Calculations with PBEsol in GPAW are used to find the biaxial strain in the (001) plane at which the volume per atom of ZnTe (zinc blende) comes to 27.966 Å³, to within 0.020 Å³. Calculations are available only at -1, -0.5, 0, +0.5 and +1 %.

Initially, a run is made at -1 %. It returns 27.485 Å³. Because stretching a crystal usually gives it more volume, a value that is too low points to 0 % as the next setting. This run gives 27.733 Å³.

A straight line through the last two runs reaches the target at about +0.94 %. The nearest available setting lies at +1 %, where the result is 27.969 Å³. This lies within the tolerance, and no further runs are required.

A complete list of the runs, in the order in which they were made, is given in the table below.

<table>
<tr><th>strain (%)</th><th>volume per atom (Å³)</th></tr>
<tr><td>-1</td><td>27.485</td></tr>
<tr><td>0</td><td>27.733</td></tr>
<tr><td>1</td><td>27.969</td></tr>
</table>